### Choosing the pressure that gives TiAl (P4/mmm) its target mean nearest-neighbour distance

Problem: at which pressure does the mean nearest-neighbour distance of TiAl (P4/mmm) reach 2.726 Å, to within 0.003 Å? This is answered by calculations with LDA in Quantum ESPRESSO. The available settings are 0, 2, 4, 6 and 8 GPa. Runs cannot be performed anywhere else.

The first run, at 0 GPa, gives 2.764 Å. So far the result is too high, and pressure usually brings the atoms closer together. This points to 4 GPa, where we obtain 2.737 Å. A linear estimate from the last two runs puts the target near 5.6 GPa. We take the closest setting, 6 GPa, and obtain 2.725 Å. This falls within the tolerance, which ends the search.